Among 13 crystals of four elements, I wanted one with a shear modulus of 102.39 GPa, to within 5.00 GPa. The shear modulus was calculated with MACE-MPA-0 in MACE 0.3.16 for one candidate at a time.

From earlier calculations I have the volume per atom for every candidate:

| candidate | structure | volume per atom (Å³) |
|---|---|---|
| Hf2Ti2AlN5 | Imm2 | 10.39 |
| SrCaZr2O6 | Fm-3m | 14.59 |
| CsAsH2O4 | P2_1 | 17.05 |
| Al2Ag2SO3 | C2 | 14.99 |
| ZrCo6Si3Ge3 | P-6m2 | 12.76 |
| Ba2NbGaO6 | P4/mmm | 13.87 |
| CdHg2Se2S | Imm2 | 29.43 |
| Lu3Y3Ta2O14 | C2 | 13.29 |
| TaNb2CN2 | P3m1 | 11.18 |
| Al5NiPt2Ru2 | P4mm | 13.67 |
| Ga7As3PN3 | R3m | 17.95 |
| Zn2CdCuO4 | Pm | 13.26 |
| Ba2WTeO8 | I-4 | 17.75 |

Earlier results for crystals of four elements show that those with a larger volume per atom mostly have a lower shear modulus. I used this to guide the choice.

1. For Ba2NbGaO6, the first one I calculated, the shear modulus is 80.20 GPa.
2. Below the target, so I went to a smaller volume per atom. TaNb2CN2 (11.18 Å³) gives 127.45 GPa.
3. A straight line through the last two results puts the target at a volume per atom of about 12.61 Å³. The nearest candidate left is ZrCo6Si3Ge3 (12.76 Å³), and it gives 100.13 GPa.

This crystal fits the target within the tolerance, and I stopped the search after three runs.